Using PBEsol in VASP, we calculate the volume per atom of MgPbO2 (P4/nmm) at several settings of the strain along [001] under uniaxial stress, looking for the one that gives 17.809 Å³ within 0.030 Å³. Runs are available at -1.6, -0.8, 0, +0.8 and +1.6 % and at no other settings.

We start at 0 % and get 18.014 Å³.

Our current value is too high. Because stretching a crystal usually gives it more volume, the next run uses -1.6 %, and the result is 17.750 Å³.

One result at -1.6 % is on one side of the target and one at 0 % on the other, so we try -0.8 % in between and get 17.882 Å³.

None of the available settings gives a result within the tolerance. The target of 17.809 Å³ falls between the results for -1.6 % and -0.8 %, which are neighbours. The closest is -1.6 %, with 17.750 Å³. Linear interpolation between the two results suggests the target would be met at about -1.24 %.

The table below lists every run described above, in the order in which it was made.

\begin{tabular}{lr}
\hline
strain (\%) & volume per atom (Å³) \\
\hline
0 & 18.014 \\
-1.6 & 17.750 \\
-0.8 & 17.882 \\
\hline
\end{tabular}